Screening crystals that contain molybdenum for a given mean nearest-neighbour distance

The task is to pick out, from 11 crystals that contain molybdenum, a crystal whose mean nearest-neighbour distance is 2.6685 Å within 0.0300 Å. Candidates are run one after another with PBEsol in VASP 6.6.1.

Each candidate's mean atomic mass, known beforehand, is listed below.

```
candidate    structure  mean atomic mass (u)
Ta2InMo        Heusler                   143
W2Mo2Si5Ge3       Amm2                    76
CrWMoN3           P3m1                    62
TaMoO4          I4_1md                    57
Ag2MoO4         spinel                    54
Cr2Mo2C3          C2/m                    47
BeMoO4             I-4                    28
TiMoN2            C2/m                    43
Ta3MoN2           P3m1                   111
Sr2MgMoO6         I4/m                    39
PdMoGe          P4/nmm                    92
```

For crystals that contain molybdenum, a higher mean atomic mass has mostly gone with a larger mean nearest-neighbour distance in earlier results. This guides the choice here. Began with Ag2MoO4 and got 1.9682 Å. Since the last result is too low, tried Ta3MoN2 (a higher mean atomic mass, 111 u) and got 2.1402 Å. Too low, so next a crystal with a higher mean atomic mass: Ta2InMo (mean atomic mass 143 u), which gives 2.8398 Å. Stopping the search here. Judging by the results and the rule behind the search, the wanted mean atomic mass should lie between 111 u and 143 u, and there is no untried candidate in that range. Closest so far is Ta2InMo at 2.8398 Å, against a target of 2.6685 Å.